For Pd3PtGe4 (Pm), the volume per atom depends on the biaxial strain in the (001) plane. We look for the setting that gives 15.55 Å³, within 0.02 Å³, using PBEsol in VASP. The available settings are limited to -3, -2, -1 and 0 %. Other settings cannot be computed.

Our first run is at 0 %. It yields 15.93 Å³. Here the result is too high. Since stretching a crystal usually gives it more volume, we can tell where to look rather than guess. The next run uses −2 %, and it yields 15.68 Å³. Drawing a straight line through the last two results, we expect the target near −3.0 %. We run at −3 %, the closest setting available, and obtain 15.56 Å³. That value is near enough to the target, so we stop after three runs.